In this exercise, the electron affinity of 10 films with (11-20) faces is calculated one candidate at a time, using PBE in GPAW, until one comes within 0.10 eV of 4.37 eV. Before these calculations, all structures were relaxed using PBEsol.

The following table gives the band gap for each candidate, as found in earlier calculations.

```json
[
  {"candidate": "MgZnS2(11-20)", "crystal structure": "R3m", "film": "3.9 Å", "band gap (eV)": 3.18},
  {"candidate": "Hg3Te2Se(11-20)", "crystal structure": "P3m1", "film": "6.8 Å", "band gap (eV)": 0.78},
  {"candidate": "InAs(11-20)", "crystal structure": "wurtzite", "film": "12.9 Å", "band gap (eV)": 0.75},
  {"candidate": "Al2SbAs(11-20)", "crystal structure": "R3m", "film": "10.5 Å", "band gap (eV)": 0.48},
  {"candidate": "Cd2Si2SbP3(11-20)", "crystal structure": "–", "film": "8 Å, Sb at the surface", "band gap (eV)": 0.42},
  {"candidate": "MgGeSe3(11-20)", "crystal structure": "R3c", "film": "13.2 Å", "band gap (eV)": 0.49},
  {"candidate": "CdHgTeSe(11-20)", "crystal structure": "P3m1", "film": "4.5 Å", "band gap (eV)": 1.97},
  {"candidate": "Sr2SO(11-20)", "crystal structure": "R-3m", "film": "7.8 Å", "band gap (eV)": 2.27},
  {"candidate": "Y2ScBiN4(11-20)", "crystal structure": "–", "film": "8 Å, Bi at the surface", "band gap (eV)": 1.30},
  {"candidate": "AlGaInP3(11-20)", "crystal structure": "P3m1", "film": "5.9 Å", "band gap (eV)": 0.59}
]
```

Among films with (11-20) faces, a larger band gap has mostly gone with a smaller electron affinity in earlier results. This helps us decide which candidate to try.

1. The search begins with MgZnS2(11-20), for which the result is 3.21 eV.
2. The value lies below the target, and the next choice is therefore Sr2SO(11-20), with a smaller band gap of 2.27 eV. Its result is 1.89 eV.
3. This result for Sr2SO(11-20) goes against the rule of thumb, moving away from the target. The band gap is evidently not the only factor, so the search goes on. To bring the value up, we pick a crystal with a smaller band gap: Cd2Si2SbP3(11-20), at 0.42 eV. This gives 4.36 eV.

This is the crystal we were looking for, so the search stops here.